The task is to find the share of Sn replaced by Zr at which SnO2 (rutile) has a lattice parameter c of 3.223 Å, to within 0.003 Å, using calculations with r2SCAN in VASP. Only 0, 25, 50, 75 and 100 % are available as settings for the runs, and any answer must be chosen from among them.

Our first run is at 50 %, and it comes out at 3.246 Å. This is too high, and from a single run we cannot tell which way to go, so we make a second run at 75 %. It gives 3.249 Å.

The last step went the wrong way, so we try 0 %, on the other side, which gives 3.208 Å. A linear estimate from the last two runs puts the target at roughly 27 %. The nearest setting available is 25 %, which gives 3.224 Å. That is close enough to the target of 3.223 Å, and the search stops after four runs.